# Selection from crystals of space group P4/nmm that contain germanium by maximum zone-centre phonon frequency without LO shift

Among 8 crystals of space group P4/nmm that contain germanium, one with a maximum zone-centre phonon frequency without LO shift of 273.55 cm⁻¹, within 7.00 cm⁻¹, was to be found. Candidates were calculated one at a time with r2SCAN in the unnamed code. The table below gives the bulk modulus for each candidate, as obtained in earlier calculations.

| candidate | bulk modulus (GPa) |
|---|---|
| WSiGe | 207.9 |
| NaZnGe | 38.1 |
| RuSiGe | 164.3 |
| ZrGeTe | 41.3 |
| VSiGe | 160.4 |
| TiRuGe | 146.2 |
| TaRuGe | 191.1 |
| MoSiGe | 193.5 |

The candidates were chosen with the help of earlier results for crystals of space group P4/nmm that contain germanium, in which a higher bulk modulus mostly goes together with a higher maximum zone-centre phonon frequency without LO shift. The first calculation was done for VSiGe and gave a maximum zone-centre phonon frequency without LO shift of 376.78 cm⁻¹. To bring the result down, ZrGeTe was taken next, as its bulk modulus of 41.3 GPa is lower. It gave 241.40 cm⁻¹. Too low a result was obtained, and the next candidate, TiRuGe, was picked for its higher bulk modulus of 146.2 GPa. Its result is 279.29 cm⁻¹. This crystal is therefore the one that was looked for, and the search was ended there.